## Finding the biaxial strain in the plane normal to [001] that gives ZnO (wurtzite) a chosen volume per atom

The volume per atom of ZnO (wurtzite) is to reach 12.08 Å³ within 0.02 Å³. The biaxial strain in the plane normal to [001] needed is found by calculations with r2SCAN in the unnamed code. The available settings are limited to 0, +0.51, +2.06, +2.49 and +4.48 %.

Run 1 at 0 %: 11.81 Å³. As stretching a crystal usually gives it more volume, a value that is too low points to +0.51 %. That run gives 11.87 Å³. A straight line through the last two results points to about +2.30 %. The nearest setting, +2.49 %, gives 12.07 Å³. The search is complete after three runs, as this result lies within tolerance.